Which of 13 crystals of space group P-4m2 has a maximum zone-centre phonon frequency without LO shift of 650.9 cm⁻¹, within 20.0 cm⁻¹? Candidates are calculated one after another with PW91 in SIESTA.

The table lists the mean nearest-neighbour distance for each candidate, known from earlier calculations.

| candidate | mean nearest-neighbour distance (Å) |
|---|---|
| GaInP2 | 2.4650 |
| Cd2TeS | 2.6480 |
| Ga2SbAs | 2.5803 |
| InAuP2 | 2.4879 |
| Ti2Pt2SiGe | 2.5690 |
| AlInP2 | 2.4526 |
| Mg2TeS | 2.5997 |
| YGaN2 | 2.1013 |
| B2AsN | 1.7932 |
| B2PN | 1.7468 |
| Zn2TeS | 2.4565 |
| ZrHfO4 | 2.0777 |
| InBP2 | 2.2053 |

Earlier results for crystals of space group P-4m2 show that those with a larger mean nearest-neighbour distance mostly have a lower maximum zone-centre phonon frequency without LO shift. This guides the choice among the candidates. The search opens with Zn2TeS, whose maximum zone-centre phonon frequency without LO shift comes out as 266.5 cm⁻¹. The value is below the target. A candidate with a smaller mean nearest-neighbour distance, ZrHfO4 at 2.0777 Å, gives 653.8 cm⁻¹. That value meets the target of 650.9 cm⁻¹, so this crystal is the one looked for.